Among 12 crystals of two elements, we seek one with a density of 2.625 g/cm³ (within 0.500 g/cm³). Candidates are calculated singly, with RPBE+D4 in GPAW, until one meets this.

The mean atomic mass is already known for every candidate and is listed in the table below.

| candidate | mean atomic mass (u) |
|---|---|
| ScGa3 (Cu3Au type) | 64 |
| CuO (WC type) | 40 |
| TaN (rock salt) | 97 |
| ZnO (wurtzite) | 41 |
| MnS (zinc blende) | 43 |
| WC (WC type) | 98 |
| GaF (zinc blende) | 44 |
| ScF3 (ReO3 type) | 25 |
| TiSe2 (CdI2 type) | 69 |
| FeGe (P6/mmm) | 64 |
| ZrN (rock salt) | 53 |
| NiSi2 (fluorite) | 38 |

For crystals of two elements, previous results indicate that the density is mostly higher where the mean atomic mass is higher. The search makes use of this when choosing the next crystal. The search begins with ZnO, for which the calculation gives 5.561 g/cm³. The result is above the target. We therefore move to a lower mean atomic mass and take ScF3 (25 u), which gives 2.534 g/cm³. Since this agrees with 2.625 g/cm³, the crystal sought has been found, after two runs.